Search for the strain along [001] under uniaxial stress that gives PbTiO3 (P4mm) a target shear modulus

Target: a shear modulus of 41 GPa for PbTiO3 (P4mm), within 1 GPa, reached by adjusting the strain along [001] under uniaxial stress. Each run is a PBEsol calculation in Quantum ESPRESSO 7.5. Only the settings -1.5, -0.75, 0, +0.75 and +1.5 % can be used for runs.

The first run is made at 0 %. Result: 49 GPa.
The value is too high, and the direction to go is not yet clear. A second run at +0.75 % gives 45 GPa.
A straight line through the two latest results meets the target at about +1.50 %. The setting +1.5 % is taken as nearest and gives 41 GPa.
The target of 41 GPa is met within the tolerance. The search is complete after three runs.